Among 10 crystals that contain cadmium, we want one whose maximum zone-centre phonon frequency without LO shift comes to 314.19 cm⁻¹, within 20.00 cm⁻¹. Calculations run one candidate at a time with PBE in VASP 6.6.1. Earlier calculations give the bulk modulus of each candidate, listed below.

```
candidate   structure  bulk modulus (GPa)
Mg3Zn2CdO6       P3m1                 113
Sc3CdC          Pm-3m                  92
CaCd2As2        P-3m1                  50
MgCd4Se5          R3m                  45
ZnBeCdS3         P3m1                  66
Cd2SnSeS2        P3m1                  29
Mg2Cd2SeS3       Cmmm                  71
ZnCdSeS           R3m                  55
MgZnCd2Te4        I-4                  37
Na2CdGe         F-43m                  29
```

Among crystals that contain cadmium, a higher bulk modulus has mostly gone with a higher maximum zone-centre phonon frequency without LO shift in earlier results. We use that to guide the choice. To start, we calculate Na2CdGe and get 180.36 cm⁻¹. Too low a value calls for a higher bulk modulus. The candidate ZnCdSeS, with 55 GPa, is calculated next and gives 261.69 cm⁻¹. The linear estimate from the last two results is a bulk modulus of about 72 GPa. We take Mg2Cd2SeS3, at 71 GPa the nearest one left, and get 284.24 cm⁻¹. A linear estimate based on the last two results gives a bulk modulus of roughly 92 GPa. Among those left, Sc3CdC is closest at 92 GPa. Its result is 373.49 cm⁻¹. No candidate left to try has a bulk modulus between 71 GPa and 92 GPa, which is where the results so far and the search rule place the wanted crystal. The search therefore ends without finding it. For reference, the closest value was 284.24 cm⁻¹, for Mg2Cd2SeS3.